# A screen of crystals of three elements for a chosen transverse speed of sound

To find a crystal among 12 crystals of three elements with a transverse speed of sound of 1.6 km/s to within 0.1 km/s, sequential MACE-MPA-0 calculations were carried out in MACE. The previously known mean atomic mass of the candidates is tabulated below.

| candidate | structure | mean atomic mass (u) |
|---|---|---|
| Ni3Ag3Sn2 | P-4m2 | 92.1 |
| MgHgS2 | P-4m2 | 72.3 |
| Si8SnC | R3m | 35.5 |
| NbNi2Si2 | I4/mmm | 53.3 |
| ZnCo3N | Pm-3m | 51.2 |
| TaNb3N4 | C2/m | 64.5 |
| MgCd4O5 | R-3m | 55.4 |
| Ge3Sn3P8 | R-3m | 58.7 |
| AlInP2 | R3m | 50.9 |
| Al2InN3 | P3m1 | 35.1 |
| TaVSi2 | R-3m | 72.0 |
| CsAlS2 | Fd-3m | 56.0 |

Previous results on crystals of three elements showed the mean atomic mass and the transverse speed of sound mostly moving in opposite directions, those with a higher mean atomic mass having a lower transverse speed of sound. This guided the search.

The first candidate was MgHgS2, with a calculated transverse speed of sound of 1.9 km/s. The value lay above the target, and the search moved to a higher mean atomic mass. The candidate Ni3Ag3Sn2, with a mean atomic mass of 92.1 u, gave 1.6 km/s. This crystal was accordingly the one sought, and no further candidates were examined after two runs.